# Selecting among crystals of space group F-43m that contain oxygen a crystal with a chosen longitudinal speed of sound

Here we search 11 crystals of space group F-43m that contain oxygen for one with a longitudinal speed of sound of 6.739 km/s, accepting a deviation of 0.090 km/s. The calculations, made one candidate at a time, use SevenNet-l3i5 in SevenNet. We already know the mean atomic mass of all candidates. It is listed below.

```json
[
  {"candidate": "BaSrScTaO6", "mean atomic mass (u)": 54.7},
  {"candidate": "MgZnRh4O8", "mean atomic mass (u)": 45.0},
  {"candidate": "MgSc4ZnO8", "mean atomic mass (u)": 28.4},
  {"candidate": "MgAl4CdO8", "mean atomic mass (u)": 26.6},
  {"candidate": "ZnGa4CdO8", "mean atomic mass (u)": 41.8},
  {"candidate": "CsLiWO4", "mean atomic mass (u)": 55.4},
  {"candidate": "BaSrHfTiO6", "mean atomic mass (u)": 54.7},
  {"candidate": "ZnIn4CdO8", "mean atomic mass (u)": 54.6},
  {"candidate": "ZnAl4CdO8", "mean atomic mass (u)": 29.6},
  {"candidate": "BaSrTiNbO6", "mean atomic mass (u)": 46.2},
  {"candidate": "BaNaZrTaO6", "mean atomic mass (u)": 52.8}
]
```

It helps to know a trend seen in earlier results for crystals of space group F-43m that contain oxygen: a higher mean atomic mass usually comes with a lower longitudinal speed of sound. We rely on this trend when picking candidates. Our starting candidate is BaNaZrTaO6, whose longitudinal speed of sound is found to be 6.637 km/s. This is too low, so we next choose a crystal with a lower mean atomic mass: BaSrTiNbO6, whose mean atomic mass is 46.2 u. It gives 6.797 km/s. Its value matches the target of 6.739 km/s within the tolerance, so this crystal is the one we sought.